Candidate by candidate, AM05 calculations in SIESTA test 10 crystals that contain barium for a formation energy within 0.10 eV/atom of -3.37 eV/atom. From earlier calculations, the volume per atom of each candidate is known. The values are as follows.

| candidate | volume per atom (Å³) |
|---|---|
| BaSrH4 (P4/mmm) | 18.675 |
| BaPb3 (Cu3Au type) | 32.741 |
| BaTiS3 (P4mm) | 22.016 |
| BaSrRu2O6 (Imm2) | 12.407 |
| BaBiO3 (C2/m) | 16.952 |
| BaCd2S3 (Cmmm) | 27.228 |
| BaSrNiMoO6 (F-43m) | 12.453 |
| Ba2LaTaO6 (P4/mmm) | 16.442 |
| BaSr2Zr3O9 (P4/mmm) | 14.317 |
| BaSrTi2O6 (Cm) | 12.370 |

For crystals that contain barium, earlier results link the two properties: where the volume per atom is larger, the formation energy is mostly higher too. That pattern steers the search. BaTiS3 goes first, with a formation energy of -1.75 eV/atom. That is too high, so we pick a crystal with a smaller volume per atom: BaSrTi2O6, with 12.370 Å³. It gives -3.30 eV/atom. This is the crystal the search is after, found after two runs.